**Picking a crystal by its maximum zone-centre phonon frequency without LO shift from crystals of three elements**

The goal is a maximum zone-centre phonon frequency without LO shift of 239.15 cm⁻¹, to within 20.00 cm⁻¹, among 13 crystals of three elements. Candidates are calculated one after another with PET-OMat-S+D3(BJ) in UPET. The mean atomic mass of each candidate, known beforehand, is listed below.

```
candidate     structure  mean atomic mass (u)
ZrSiTe           P4/nmm                    82
SiGe5P6              Cm                    48
MoTeSe              R3m                   101
LiGaC      half-Heusler                    30
As4Se3S3             Cm                    63
YScN2             P-4m2                    40
Ga3Te2Se             Cm                    91
GaIn3Se4         P2_1/m                    91
TaVO4              R-3m                    49
In2GeTe           I-42d                   107
GeSnS4             P2/m                    53
HfSi5N8              Pm                    31
KZnP           P6_3/mmc                    45
```

Earlier results for crystals of three elements show that those with a higher mean atomic mass mostly have a lower maximum zone-centre phonon frequency without LO shift. This guides the choice of candidates.

Starting with MoTeSe, the maximum zone-centre phonon frequency without LO shift comes out at 321.50 cm⁻¹. The result is above the target. We move to a higher mean atomic mass and take In2GeTe (107 u), which gives 236.48 cm⁻¹. This is the crystal that was looked for. Total: two runs.